### Finding the strain along [001] under uniaxial stress at which LaB6 (Pm-3m) reaches a target density

At which strain along [001] under uniaxial stress does the density of LaB6 (Pm-3m) reach 4.82 g/cm³, within 0.01 g/cm³? We answer this with SCAN calculations in VASP 6.6.1. Only a fixed set of settings can be used. These are -1.5, -0.75, 0, +0.75 and +1.5 %.

At +0.75 %, the first run gives 4.73 g/cm³. The last run gives a value that is too low. The next setting follows from the fact that stretching a crystal usually lowers its density. It is -0.75 %, and it gives 4.79 g/cm³.

The linear estimate from the last two runs is about -1.50 %. The closest setting we can use is -1.5 %. There the result is 4.82 g/cm³. This meets the target. The search is over after three runs.